Candidates: 10 crystals that contain silicon. Target minimum direct gap: 3.9 eV, within 0.1 eV. Method: PBEsol in Quantum ESPRESSO, one candidate at a time. These calculations start from structures relaxed with r2SCAN.

For every candidate, the mean atomic mass is already known:

```
candidate     structure  mean atomic mass (u)
Ca2Si      antifluorite                    36
SiGe5N8           F-43m                    36
OsSi              P2_13                   109
Ti5SiN8           F-43m                    27
Mg4HfSiO8          C2/m                    31
Si2Sn              Imm2                    58
SiC            wurtzite                    20
In2SiGeO7            Cm                    40
SiGe3               R3m                    61
SiC         zinc blende                    20
```

Among crystals that contain silicon, a higher mean atomic mass mostly goes with a smaller minimum direct gap. Earlier results show this. The choice of candidate follows it.

1. The first candidate is SiGe5N8. Its minimum direct gap comes out at 1.9 eV.
2. Too low. SiC (wurtzite), with a lower mean atomic mass of 20 u, comes next. It yields 3.9 eV.

This is the crystal that was looked for. The search took two runs.